Here we have 11 crystals that contain palladium, and we want the one whose Fermi velocity is 3.599 ×10⁵ m/s, within 0.200 ×10⁵ m/s. We'll compute Fermi velocity candidate by candidate with PBEsol in Quantum ESPRESSO.

Let's start from what we have: the volume per atom of every candidate, known from earlier calculations.

| candidate | structure | volume per atom (Å³) |
|---|---|---|
| PdSe | NiAs type | 17.88 |
| Fe2NiPd | Pmm2 | 12.09 |
| CoNi2Pd | P-6m2 | 11.66 |
| MnPdSb | half-Heusler | 19.12 |
| PdPt | R-3m | 14.73 |
| ZrPd | CsCl type | 18.10 |
| VPd3 | Cu3Au type | 14.16 |
| MgAgPdSn | F-43m | 17.44 |
| MgTiPd2 | P4/mmm | 15.67 |
| CoPd | R-3m | 12.81 |
| ZrPd2 | I4/mmm | 16.73 |

For crystals that contain palladium, a larger volume per atom has mostly gone with a higher Fermi velocity in earlier results, so that's a useful guide here.

Starting with Fe2NiPd, the result is 3.015 ×10⁵ m/s. Since the result is below the target, we pick CoPd with its larger volume per atom of 12.81 Å³. That gives 3.579 ×10⁵ m/s. CoPd comes out at 3.579 ×10⁵ m/s, within range of 3.599 ×10⁵ m/s. We're done after two runs.